# Determination of the biaxial strain in the plane normal to [001] at which Ga2O3 (corundum) attains a target minimum direct gap

The question addressed was at which biaxial strain in the plane normal to [001] the minimum direct gap of Ga2O3 (corundum) attains 3.18 eV, within 0.04 eV. It was answered by LDA calculations performed with the unnamed plane-wave code. Calculations can be performed only at the following settings: 0, +0.75, +1.5, +2.25 and +3 %.

The first run, at 0 %, gave 3.31 eV.

A value above the target was obtained in the first run, which used a setting at one end of the range. The search is therefore continued on the one remaining side, with +0.75 %. The result is 3.20 eV.

The tolerance is met, and the search is concluded with two runs in total.